# Finding the pressure that gives Fe7NiPt8 (Cmmm) the wanted maximum atomic spin moment

Which pressure gives Fe7NiPt8 (Cmmm) a maximum atomic spin moment of 2.742 μB, within 0.006 μB? Calculations with LDA (VWN) in FLEUR settle this. All structures come from a prior relaxation with PBEsol. We can run the calculations only at 0, 4, 8 and 16 GPa.

Starting at 0 GPa, we obtain 2.859 μB.

We begin at the edge of the range and get a value that is too high. This leaves one direction open, so we continue with 8 GPa and obtain 2.799 μB.

The linear estimate from the last two runs points to about 15.6 GPa, so we run the nearest setting, 16 GPa, and get 2.741 μB.

This lies within the tolerance, so the search stops here after three runs.

For reference, the next table shows each run from this page in the order in which it was made.

```
pressure (GPa)  max. spin moment of an atom (μB)
0                                          2.859
8                                          2.799
16                                         2.741
```